This example searches among 12 crystals of space group P-6m2. The goal is an elastic constant C13 of 148.42 GPa, within 6.00 GPa. Each run calculates one candidate with PBEsol in the unnamed plane-wave code. Earlier calculations give the mean nearest-neighbour distance of each candidate. They are listed below.

| candidate | mean nearest-neighbour distance (Å) |
|---|---|
| ScCu2N2Cl | 2.08 |
| Cu2AgSn | 2.52 |
| SrCdSi | 2.86 |
| AlGaIn2O6 | 1.96 |
| Mg4As2Te | 2.58 |
| TiNbCo6 | 2.44 |
| Zr2Mo3N5 | 2.18 |
| HfNb2WN4 | 2.17 |
| Mg2BrCl3 | 2.44 |
| Nb4MoC2N3 | 2.20 |
| Zr2HfTaN4 | 2.23 |
| Nb2SiC | 2.35 |

To choose, we look at earlier results for crystals of space group P-6m2. There, a lower elastic constant C13 mostly goes with a larger mean nearest-neighbour distance. The first candidate is Cu2AgSn. Its elastic constant C13 comes out as 75.33 GPa. This is too low. So we pick a crystal with a smaller mean nearest-neighbour distance: Zr2HfTaN4, with 2.23 Å. It gives 155.56 GPa. This is too high. So we pick a crystal with a larger mean nearest-neighbour distance: TiNbCo6, with 2.44 Å. It gives 145.91 GPa. The search ends here, since this crystal is the one we looked for.